## Crystals that contain lead: screening by formation energy

This entry searches 12 crystals that contain lead for a formation energy of -2.520 eV/atom, allowing a deviation of 0.100 eV/atom. Each candidate is calculated separately with PBEsol in VASP. Earlier calculations provide the volume per atom for every candidate. These values are given in the following table.

```
candidate    structure  volume per atom (Å³)
CdHgPbTe2Se         Cm                32.389
NaYPb2O6        P4/mmm                14.540
WPbO5             I4mm                20.064
Pb5Se4S           R-3m                27.825
Pb3TeSe2         P-6m2                37.164
HgPb2S3           Immm                23.933
CsNaPb2I6       P4/mmm                48.613
Ge11Pb3            R3m                26.434
Zn5PbSe3S3          Cm                22.848
BaNb2PbO6        Fm-3m                13.329
Si4Ge4Sn3Pb         P1                25.565
ZrTi2Pb3O9          Pm                13.173
```

Among crystals that contain lead, a larger volume per atom has generally gone together with a higher formation energy in earlier results, and the search makes use of this.

For Ge11Pb3, the first candidate, the calculation yields 0.178 eV/atom. Being too high, this result points to a crystal with a smaller volume per atom. The choice falls on ZrTi2Pb3O9 (13.173 Å³), which yields -2.459 eV/atom. The search thus ends with this crystal, whose value matches the target of -2.520 eV/atom within the tolerance.